We have 10 crystals of space group P-1 and want one with a volume per atom of 25.6 Å³, give or take 0.8 Å³. The volume per atom is calculated with PBEsol, using VASP 6.6.1, for one crystal at a time.

The table below lists the mean atomic mass of each candidate, which is already known.

```
candidate	mean atomic mass (u)
BH8C2N	4.74
ScGaI6	109.51
Pt	195.08
MgH2	8.77
LiBiSe2	93.47
K4Mg3ZnF12	26.13
BiS2	91.03
B	10.81
TiBr3	71.89
ScAl3N4	22.74
```

Earlier results for crystals of space group P-1 show that those with a higher mean atomic mass mostly have a larger volume per atom. We use this to guide the choice. For B, our first candidate, the calculation gives 6.6 Å³. That is too low, so we turn to a crystal with a higher mean atomic mass: ScGaI6, with 109.51 u. It gives 40.2 Å³. The linear estimate gives a mean atomic mass of about 66.62 u. The nearest candidate left is TiBr3, whose mean atomic mass is 71.89 u, and its result is 27.9 Å³. The result is above the target, so the next candidate should have a lower mean atomic mass. We take K4Mg3ZnF12, whose mean atomic mass is 26.13 u, and get 12.8 Å³. After four runs, the search ends without a match. The results so far, together with the rule that guided the search, place the wanted crystal at a mean atomic mass between 26.13 u and 71.89 u, but none of the untried candidates falls in that range. The closest result was that of TiBr3, at 27.9 Å³.